## Screening crystals of space group Pm for a chosen mean nearest-neighbour distance

The question in this part is which of 10 crystals of space group Pm has a mean nearest-neighbour distance of 2.290 Å, within 0.020 Å, where the mean nearest-neighbour distance is calculated for one candidate at a time with PBE in Quantum ESPRESSO. Since the mean atomic mass is already available for every candidate, it is given in the following table.

```
candidate     mean atomic mass (u)
Ti3CoSi3Ge                   44.93
AlGa2InP4                    50.64
Cd5HgTe2SeS3                 99.42
Si2GeSnO8                    31.29
CoNi5Ir2Si8                  60.09
NiPtIr2Si4                   93.82
SrCaHf2O4F4                  52.06
ZrHfTi2Se8                   83.10
CoNi3Si4                     43.42
Ni3IrSi4                     60.08
```

Among crystals of space group Pm, previous results suggest that when the mean atomic mass is higher, the mean nearest-neighbour distance is mostly larger too, so this relation was used to select candidates.

The first calculation was done for SrCaHf2O4F4, and the result is 2.176 Å.

Since the result is too low, I chose a crystal with a higher mean atomic mass next, namely CoNi5Ir2Si8 (60.09 u), and it gives 2.308 Å.

With a result of 2.308 Å, CoNi5Ir2Si8 meets the target of 2.290 Å, and the search was completed in two runs.